To find a crystal among 14 crystals of space group I4/mmm whose Fermi velocity is 2.7 ×10⁵ m/s, within 0.4 ×10⁵ m/s, we run PBEsol calculations in GPAW 26.7.0 for one candidate at a time.

Earlier calculations provide the mean nearest-neighbour distance of each candidate, and we list these values here.

| candidate | mean nearest-neighbour distance (Å) |
|---|---|
| Al2Cu | 2.6128 |
| Rh2IrSn | 2.7571 |
| TiGe2 | 2.7337 |
| In3Au | 3.1448 |
| Au2Pd | 2.7841 |
| NiAgRh2 | 2.6545 |
| VMo2 | 2.6537 |
| AlRh2 | 2.5370 |
| SnH2 | 2.2740 |
| In3Ag | 3.1527 |
| MnAu2 | 2.7460 |
| CdAg2 | 2.8364 |
| In3Cu | 3.0829 |
| NbPd3 | 2.7425 |

For crystals of space group I4/mmm, a larger mean nearest-neighbour distance mostly goes with a higher Fermi velocity, as earlier results show. We use this to choose among the candidates.

The first candidate is MnAu2, and its Fermi velocity comes out as 8.2 ×10⁵ m/s. The value lies above the target, so the next candidate should have a smaller mean nearest-neighbour distance. We choose AlRh2 (2.5370 Å) and obtain 2.9 ×10⁵ m/s. This crystal is the one we were looking for, found after two runs.